## Screening films with (0001) faces that contain aluminium for a chosen surface energy

Our goal is a crystal with a surface energy of 1.3 J/m², allowing 0.1 J/m² either way. There are 9 films with (0001) faces that contain aluminium to choose from, and each calculation, done with PET-MAD-S 1.6 in UPET, covers one of them.

The table below lists the mean nearest-neighbour distance of each candidate, known from earlier calculations.

```
candidate      crystal structure    film  mean nearest-neighbour distance (Å)
Ti4Al3(0001)              P6_3/m   9.0 Å                                2.721
AlInTe3(0001)                R-3  13.0 Å                                2.829
AlMoSi(0001)              P3_212  11.0 Å                                2.570
YAl3(0001)              P6_3/mmc   6.8 Å                                2.826
Al2Cu(0001)            CdI2 type   6.2 Å                                2.611
AlCoW(0001)               P3_112   6.4 Å                                2.440
Al(0001)                     hcp   7.0 Å                                2.816
LaAl3(0001)             P6_3/mmc   9.2 Å                                2.851
LuAl3(0001)             P6_3/mmc   6.9 Å                                2.825
```

Among films with (0001) faces that contain aluminium, a larger mean nearest-neighbour distance has mostly gone with a lower surface energy in earlier results, which tells us where to look.

Starting with AlMoSi(0001), we get 2.3 J/m². Too high a result points to a larger mean nearest-neighbour distance, and LuAl3(0001), at 2.825 Å, is calculated next, yielding 1.3 J/m². The result is close enough, so the search can stop here with this crystal.